## Which biaxial strain in the (001) plane brings Al2SbAs (P-4m2) to the wanted density

Here is how I looked for the biaxial strain in the (001) plane that brings the density of Al2SbAs (P-4m2) to 3.871 g/cm³, within 0.006 g/cm³. All runs used PET-OMat-S in UPET 0.3.1. Keep in mind that the calculations can only be done at -0.75, 0, +0.75 and +1.5 %.

Starting at -0.75 %, the calculation gave 3.918 g/cm³. With the current value too high, and given that stretching a crystal usually lowers its density, the sensible next step was +0.75 %. It produced 3.858 g/cm³.

With the target between the values at -0.75 % and +0.75 %, the next setting was 0 %, which gave 3.888 g/cm³. Neither of the adjacent settings 0 % and +0.75 % gets within the tolerance, although 3.871 g/cm³ lies between what they give. The best of them is +0.75 %, with 3.858 g/cm³. By linear interpolation the target would be reached at about +0.43 %, which is not one of the available settings.

Below is a table of all the runs described above, in the order I made them.

| strain (%) | density (g/cm³) |
|---|---|
| -0.75 | 3.918 |
| 0.75 | 3.858 |
| 0 | 3.888 |